For Ru (hcp), I determine with GFN1-xTB calculations in tblite 0.8.0 the biaxial strain in the (0001) plane at which the mean nearest-neighbour distance comes to 2.6861 Å within 0.0004 Å. Calculations were feasible at -3, -2, -1 and 0 % and at no other setting.

At 0 %, the first calculation yields 2.6874 Å.

At this point my result was too high. It is known that stretching a crystal usually moves its atoms apart, so the next setting I chose was -1 %, and it yielded 2.6864 Å. The result agrees with 2.6861 Å within the tolerance, which concluded the search. In total I made two runs.